Which biaxial strain in its plane gives ScSbTe2Se (single layer) a film height of 6.68 Å, within 0.01 Å? Runs with r2SCAN in VASP settle it. Runs are possible only at the following settings: 0, +1, +2 and +4 %.

The search starts at 0 %, with a result of 6.96 Å. Starting at the extreme setting left a value that is too high. Every remaining setting lies on one side. The next run uses +1 % and gives 6.89 Å. The last two results, joined by a straight line, hit the target at about +4.0 %. A run at +4 %, the nearest setting, gives 6.68 Å. That result is close enough to 6.68 Å. The search stops after three runs.